On the biaxial strain in the (0001) plane required for a given density of VSbSe4 (P-6m2)

Calculations with PBE+D3(BJ), performed in VASP, are used to determine the biaxial strain in the (0001) plane at which VSbSe4 (P-6m2) attains a density of 5.99 g/cm³, to within 0.01 g/cm³. The set of settings at which calculations were possible is limited to -2, -1, 0, +1 and +2 %.

The starting point is 0 %, for which the calculation returns 6.07 g/cm³.

The value obtained so far is too high. Since stretching a crystal usually lowers its density, the next run uses +2 %, which gives 5.94 g/cm³.

The last two results, joined by a straight line, indicate a setting of about +1.2 %. The next run uses the closest available value, +1 %, and gives 5.99 g/cm³.

The target is thus reached within the tolerance, and the search ends here.